This section follows a search through 13 crystals of three elements for a mean nearest-neighbour distance of 2.375 Å, with a tolerance of 0.030 Å, where each candidate was calculated in turn with MACE-MPA-0 in MACE.

The candidates are listed below together with their mean atomic mass, known in advance.

| candidate | mean atomic mass (u) |
|---|---|
| Na3BiO4 (P2/c) | 43 |
| InNi2Ge (Heusler) | 76 |
| AlB4N5 (R3m) | 14 |
| Rb3Au3Sb2 (R-3m) | 136 |
| MgSnS3 (Cm) | 48 |
| ZrTiSe4 (Cmmm) | 76 |
| HfCo2Si2 (I4/mmm) | 71 |
| SrTiO3 (cubic perovskite) | 37 |
| TaNb3O10 (P1) | 44 |
| HfGaNi (P-62m) | 102 |
| Na3PS4 (P-42_1c) | 29 |
| ZrRuN (Pmn2_1) | 69 |
| HfGeO4 (P321) | 53 |

Since earlier results for crystals of three elements mostly pair a higher mean atomic mass with a larger mean nearest-neighbour distance, candidates were chosen with this in mind.

For InNi2Ge, the first candidate, the calculated mean nearest-neighbour distance is 2.662 Å.

Since the result lies above the target, the next candidate has a lower mean atomic mass. It is HfGeO4, at 53 u, and it gives 1.836 Å.

A linear estimate based on the last two results suggests a mean atomic mass of about 68 u. The nearest remaining candidate is ZrRuN, at 69 u, with a result of 2.123 Å.

The value is too low, which points to a crystal with a higher mean atomic mass, and HfCo2Si2, whose mean atomic mass is 71 u, yields 2.374 Å.

This is the crystal that was sought, and the search ends here.